This search asks which of 15 crystals of space group R-3 has a minimum direct gap of 1.18 eV to within 0.10 eV. Candidates are calculated one by one with PW91, using SIESTA. We took the structures as relaxed with PBEsol and did not relax them again. The known mean atomic mass of each candidate is given in the following table.

| candidate | mean atomic mass (u) |
|---|---|
| Li2NbBiO6 | 41.2 |
| TaNbCu2O6 | 49.7 |
| BaNi2As2O8 | 41.0 |
| Li2NbSbO6 | 32.5 |
| BaNi2Sb2O8 | 48.2 |
| Li2TaNbO6 | 38.4 |
| BaNi2N2O8 | 31.6 |
| TlAgGe2O6 | 55.4 |
| InAgGe2O6 | 46.4 |
| BaV2Ni2O8 | 37.3 |
| ScAgGe2O6 | 39.4 |
| CaTi4P6O24 | 22.9 |
| Ti3SnO8 | 32.5 |
| Ge3SnO8 | 38.7 |
| Zr3SnO8 | 43.4 |

For crystals of space group R-3, earlier results suggest that as the mean atomic mass rises, the minimum direct gap tends to fall. That helps in choosing which candidate to try.

For TlAgGe2O6, the first candidate, the minimum direct gap is 0.51 eV. That falls short. A crystal with a lower mean atomic mass is next, namely TaNbCu2O6 at 49.7 u, giving 0.61 eV. Since the value is too low, we move to InAgGe2O6, which has a lower mean atomic mass (46.4 u). The result is 1.13 eV. This is the crystal we were after, which ends the search after three runs.